At what pressure does the mean nearest-neighbour distance of GaB3As2N2 (Pmm2) reach 1.6216 Å, within 0.0008 Å? Calculations with rev-vdW-DF2 in VASP answer this. Runs are possible only at 0, 2, 4 and 8 GPa.

The first setting tried is 0 GPa. It yields 1.6376 Å. The value so far is too high. Since pressure usually brings the atoms closer together, the next setting is 4 GPa. It gives 1.6283 Å. Assuming a straight line through the last two runs, the target falls at about 6.9 GPa. The nearest setting, 8 GPa, gives 1.6211 Å. This meets the target, 1.6216 Å, within the tolerance. The search took three runs.